For WMoN2 (P-3m1), what strain along [0001] under uniaxial stress gives a mean nearest-neighbour distance of 2.1913 Å within 0.0005 Å? Calculations with PET-OMat-S, done in UPET, will tell us. The available settings are 0, +0.5, +1 and +1.5 %. Any answer therefore has to be one of these values.

The first run, at 0 %, gives 2.1877 Å. The result so far is too low. Since stretching a crystal usually moves its atoms apart, the next setting should lie on the side that corrects this, so we ran +1 %, which gave 2.1946 Å.

A linear estimate from the last two runs puts the target at roughly +0.52 %. The nearest setting available is +0.5 %, and the run there yields 2.1914 Å. The value is within the tolerance, which completes the search after three runs.